## Controlling the lattice parameter a of Co2Ru (CdI2 type) with the share of Co replaced by Rh

The question here is at which share of Co replaced by Rh the lattice parameter a of Co2Ru (CdI2 type) comes to 2.6618 Å, to within 0.0060 Å. Calculations with PET-OMat-S in UPET are used to find it. The settings open to us are limited to 0, 25, 50, 75 and 100 %, so only these can be considered.

At 0 %, the first calculation yields 2.5920 Å. Since the first run sat at an extreme setting and gave too low a value, only one direction is left to search. The next run used 25 %. It gave 2.6303 Å.

If we draw a straight line through the last two results, it meets the target near 46 %. We therefore run at 50 %, the closest available setting, and obtain 2.6594 Å. That lies close enough to the target of 2.6618 Å, and the search is complete after three runs.

For reference, here are all of these runs again, in the order in which they were made.

| share replaced (%) | a (Å) |
|---|---|
| 0 | 2.5920 |
| 25 | 2.6303 |
| 50 | 2.6594 |